# TiTaPb2O6 (P4/mmm): strain along [100] under uniaxial stress required for a specified uniaxial stress

Target: a uniaxial stress of 1.539 GPa for TiTaPb2O6 (P4/mmm), within 0.300 GPa. Setting varied: strain along [100] under uniaxial stress. Each run is calculated with PBEsol in VASP. Runs are available only at the following settings: -1, -0.5, +0.5 and +1 %.

The search starts at −0.5 %, where the result is −1.520 GPa. The current value is too low. Since more stretching needs more tensile stress, the next run uses +0.5 %, which gives 1.456 GPa. This is within the tolerance of the target, and the search ends after two runs.